Question: which of 8 crystals that contain ruthenium reaches a degree of spin polarisation near the Fermi level of 65.89 %, within 2.00 %? Candidates are taken one by one and calculated with SCAN in VASP. The mean atomic mass of each candidate is already known and is listed below.

```
candidate,structure,mean atomic mass (u)
CdNi2Ru,Heusler,82.72
Hf2RuSiN4,Pmmm,67.77
TaRuC2,P4/mmm,76.51
FeRu,CsCl type,78.46
Sr2HfRuO6,P4/mmm,55.08
BaRuO3,cubic perovskite,57.28
CoRu,CsCl type,80.00
AgRu,WC type,104.47
```

Among crystals that contain ruthenium, a higher mean atomic mass has mostly gone with a lower degree of spin polarisation near the Fermi level in earlier results. The search uses this to pick candidates.

Candidate 1 is AgRu. The calculation gives 4.45 %.

That is below the target, so the next candidate has a lower mean atomic mass: Hf2RuSiN4, at 67.77 u. It gives 44.77 %.

Too low, so a lower mean atomic mass is wanted next. Sr2HfRuO6, with 55.08 u, gives 99.99 %.

From the last two results, a straight line meets the target at a mean atomic mass of roughly 62.92 u. Among those left, BaRuO3 is nearest with 57.28 u, and its result is 66.70 %.

So this crystal meets the target 65.89 %, and no further candidates need to be checked.